Which of 11 crystals that contain tin has a longitudinal speed of sound of 4.528 km/s, within 0.200 km/s? We calculate the longitudinal speed of sound for one candidate at a time, with LDA in GPAW. Here are the candidates with their mean atomic mass, which is already known.

```
candidate                  mean atomic mass (u)
SnPb (P4/mmm)                               163
Sr2TiSnO6 (Fm-3m)                            44
NaSnAs (P6_3mc)                              72
Cd2SnS3 (P-3m1)                              73
Sn3As4 (P-43m)                               94
ScNi2Sn (Heusler)                            70
SiSn3C4 (P-43m)                              54
SiSnC2 (P-4m2)                               43
Li2ZnSnS4 (I-42m)                            41
BaSnO3 (cubic perovskite)                    61
Ag3Sn (Cu3Au type)                          111
```

For crystals that contain tin, earlier results point one way. When the mean atomic mass is higher, the longitudinal speed of sound is mostly lower. That helps decide which candidate to try.

1. We start with Sn3As4. The result is 3.630 km/s.
2. The result is below the target. We turn to a crystal with a lower mean atomic mass: Cd2SnS3, at 73 u. Its result is 4.641 km/s.

This crystal is the one that was sought, and the search stops.